# Which of the crystals that contain gallium has the wanted band gap

I am looking for a crystal among 13 crystals that contain gallium whose band gap is 2.728 eV, within 0.100 eV. Each candidate is calculated in turn with MS2 in GPAW 26.7.0. All structures had first been relaxed using PBEsol.

The mean atomic mass of each candidate is already known and is listed below.

```
candidate	mean atomic mass (u)
AlGaIrRu (P4mm)	97.50
Ga3AlAs4 (I-42m)	66.98
GaPt2Re (Heusler)	161.52
MnGaPt2 (Heusler)	128.71
LuGaO3 (P6_3/mmc)	58.54
AlGa (R-3m)	48.35
LuAlGa2O6 (Cm)	43.74
Ga2PN (R3m)	46.11
Al3GaSbAs3 (Pmm2)	62.15
Ga2Se3 (R-3c)	75.27
Al3GaSb2As2 (Pm)	68.00
Ga2InP3 (Imm2)	57.86
GaIn2P3 (I-4m2)	65.38
```

The choice is guided by earlier results for crystals that contain gallium. In these, crystals with a higher mean atomic mass mostly have a smaller band gap.

The calculation for Ga2InP3, the first candidate, gives 1.785 eV.

Too low, so I pick LuAlGa2O6, whose mean atomic mass is lower at 43.74 u. Its result is 2.673 eV.

So this is the crystal that fits the target of 2.728 eV. The search ends after two runs.